Here we have 11 crystals of space group P4/nmm, and we want the one whose maximum zone-centre phonon frequency without LO shift is 331 cm⁻¹, within 20 cm⁻¹. We'll compute maximum zone-centre phonon frequency without LO shift candidate by candidate with r2SCAN in VASP. From earlier calculations we already know the mean nearest-neighbour distance for every candidate. The table lists them.

```
candidate  mean nearest-neighbour distance (Å)
Al2GaN3                                   2.01
WS3                                       2.21
KMgSb                                     3.16
MgAgP                                     2.61
CsMgSb                                    3.24
BaClF                                     2.84
Mg2Ge                                     2.70
KCdP                                      2.94
TaAg                                      2.79
KCdBi                                     3.25
ZrAg                                      2.91
```

In crystals of space group P4/nmm, the trend from earlier results is that the maximum zone-centre phonon frequency without LO shift is mostly lower where the mean nearest-neighbour distance is larger. We'll let that guide the choice.

We begin with KCdBi and get a maximum zone-centre phonon frequency without LO shift of 130 cm⁻¹. This is too low. A crystal with a smaller mean nearest-neighbour distance is next. This is TaAg, with a mean nearest-neighbour distance of 2.79 Å. It gives 161 cm⁻¹. Too low. Next is MgAgP, whose mean nearest-neighbour distance is smaller at 2.61 Å, and it gives 330 cm⁻¹. So this is the crystal we were looking for.